## Finding the pressure that gives CoNi3Si3Ge (Pm) the volume per atom we want

Suppose we want the volume per atom of CoNi3Si3Ge (Pm) to be 11.925 Å³, give or take 0.020 Å³. What pressure is needed? Calculations with MACE-MPA-0, using MACE 0.3.16, will tell us. Each calculation has to use one of the settings listed here: 0, 1.5, 3 and 6 GPa.

Our first calculation is at 0 GPa. The result is 12.334 Å³. With the value currently too high, we can use the fact that pressure lowers the volume per atom. This points us to 3 GPa, which gives 12.119 Å³.

If we draw a straight line through the last two results, it meets the target at roughly 5.7 GPa. We therefore run at 6 GPa, the closest available setting, and get 11.927 Å³. This is within the tolerance, so the search ends here.